### Picking one of the crystals of space group P3m1 by its lattice thermal conductivity at 300 K

The task is to find, among 13 crystals of space group P3m1, a crystal whose lattice thermal conductivity at 300 K is 46 W/(m K) within 2 W/(m K). The calculations use PET-OMat-S+D3(BJ) in UPET. They are done one candidate at a time.

We already know the mean atomic mass of every candidate. It is listed below:

```json
[
  {"candidate": "Al5GaP6", "mean atomic mass (u)": 32.5},
  {"candidate": "Zn2CdSe3", "mean atomic mass (u)": 80.0},
  {"candidate": "Ga5InSb6", "mean atomic mass (u)": 99.5},
  {"candidate": "Al2BAs3", "mean atomic mass (u)": 48.3},
  {"candidate": "Al2GaAs3", "mean atomic mass (u)": 58.1},
  {"candidate": "Ga5InAs6", "mean atomic mass (u)": 76.1},
  {"candidate": "CuInS2", "mean atomic mass (u)": 60.6},
  {"candidate": "GaAlAs2", "mean atomic mass (u)": 61.6},
  {"candidate": "Al5GaSb6", "mean atomic mass (u)": 77.9},
  {"candidate": "Zn2BeTeSe2", "mean atomic mass (u)": 70.9},
  {"candidate": "ScAlN2", "mean atomic mass (u)": 25.0},
  {"candidate": "Al5GaAs6", "mean atomic mass (u)": 54.5},
  {"candidate": "Cd3TeS2", "mean atomic mass (u)": 88.2}
]
```

For crystals of space group P3m1, mean atomic mass and lattice thermal conductivity at 300 K tend to move in opposite directions. A higher mean atomic mass mostly means a lower lattice thermal conductivity at 300 K. This trend steers the search.

We calculate CuInS2 first. Its lattice thermal conductivity at 300 K is 5 W/(m K). The last result is too low. So the next candidate has a lower mean atomic mass: ScAlN2, at 25.0 u. It gives 69 W/(m K). The linear estimate from the last two results is a mean atomic mass of about 37.8 u. Among the remaining candidates, Al5GaP6 is nearest, with 32.5 u. The result is 47 W/(m K). This crystal is the one sought. The search took three runs.